At which biaxial strain in the (0001) plane does Ru (hcp) reach a basal-plane phonon-limited resistivity at 300 K of 5.40 μΩ cm, within 0.07 μΩ cm? Runs with PBEsol in the unnamed plane-wave code answer this. Only -3, -2, -1 and 0 % are open for calculation.

Run 1: 0 %, result 6.72 μΩ cm. Starting at an end of the range gave a value that was too high. That leaves settings on one side only. The next run uses -2 % and gives 5.74 μΩ cm. A straight line through the last two runs reaches the target near -2.7 %. Nearest available setting -3 % gives 5.38 μΩ cm. This result is close enough to 5.40 μΩ cm, and the search ends.